## Controlling the strain normal to the plane of Li2AuSn (F-43m) through the biaxial strain in the (111) plane

Which biaxial strain in the (111) plane brings the strain normal to the plane of Li2AuSn (F-43m) to 0.63 %, within 0.10 %, was established by successive PBEsol calculations with VASP 6.6.1. Only the settings -2.4, -1.2, +1.2 and +2.4 % can be examined, as the runs are restricted to these values.

At +2.4 %, the initial run yields -0.82 %. It is known that a crystal that is stretched in a plane usually gets thinner across it. As the result so far was too low, the search continued with +1.2 %, yielding -0.46 %. The straight line connecting the two latest results crosses the target at about -2.4 %, and the nearest available choice, -2.4 %, gives 1.33 %. Drawing a straight line through the last two points suggests a setting of about -1.0 %. The calculation at -1.2 %, the nearest possible value, gives 0.62 %. That result falls within the tolerance, which brought the search to an end.